Setting the Fermi velocity of FeNi (P4/mmm) through control of pressure

For FeNi (P4/mmm), the pressure is sought at which the Fermi velocity comes to 5.3 ×10⁵ m/s, with a tolerance of 0.1 ×10⁵ m/s. Each run uses r2SCAN as implemented in Quantum ESPRESSO 7.5. Before these calculations, all structures were relaxed with PBE. The available runs are restricted to the settings 0, 5, 10 and 20 GPa.

Starting at 10 GPa, the calculation returns 5.7 ×10⁵ m/s. As the value is too high and its dependence on the setting is not yet known, the next run is placed at 20 GPa. It gives 5.9 ×10⁵ m/s.

The last step led away from the target, so the search turns to the other side, at 0 GPa, which yields 5.3 ×10⁵ m/s. This meets the target within the tolerance, and the search is concluded.